NiP2 (Pa-3): thickness of a film with (001) faces required for a target mean nearest-neighbour distance

Question: at which thickness of a film with (001) faces does the mean nearest-neighbour distance of NiP2 (Pa-3) reach 2.168 Å, within 0.001 Å? Answered by calculations with PBEsol in the unnamed code. Runs can be set up at 5.4, 8.1, 10.8 and 13.5 Å. Intermediate settings are not possible.

Initial setting 5.4 Å. Result: 2.134 Å.
The starting setting was the end of the available range, and its value was too low. The search can move in one direction only. Next: 10.8 Å, giving 2.168 Å.
That meets the target 2.168 Å within tolerance. Search stopped after two runs.